Dependence of the volume per atom of Al2Ga4AsP5 (Cm) on biaxial strain in the (001) plane

At which biaxial strain in the (001) plane does the volume per atom of Al2Ga4AsP5 (Cm) come to 20.65 Å³, within 0.06 Å³? We answer this with PET-MAD-S 1.6 calculations in UPET 0.3.1. Calculations are available only at -2, -1, 0, +1 and +2 %.

The first run, at 0 %, gives 20.76 Å³. The value so far is too high. Since stretching a crystal usually gives it more volume, the next run used -2 %, which gave 20.21 Å³. Since the results at -2 % and 0 % bracket the target, we run at -1 %, between the two, and obtain 20.48 Å³. Between -1 % and 0 %, two adjacent settings, the result passes through 20.65 Å³ without either run falling within the tolerance. The search thus ends without a match. The nearest result, 20.76 Å³, belongs to 0 %, and interpolation places the target at about -0.4 %.